At which biaxial strain in the (010) plane does the density of TaCu3As2I2 (Cmm2) reach 6.681 g/cm³, within 0.010 g/cm³? I ran PBEsol calculations in VASP 6.6.1 to find out. The settings we could run are -1.5, -0.75, 0, +0.75 and +1.5 %. Nothing in between was computed.

Run 1 at 0 % comes out at 6.744 g/cm³.
Stretching a crystal usually lowers its density. Given that the value is too high, +1.5 % is the sensible next setting, and it gives 6.618 g/cm³.
Drawing a straight line through the last two results puts the target near +0.75 %. I ran the nearest setting, +0.75 %, and got 6.681 g/cm³.
That meets the target of 6.681 g/cm³ within the tolerance. The search is finished.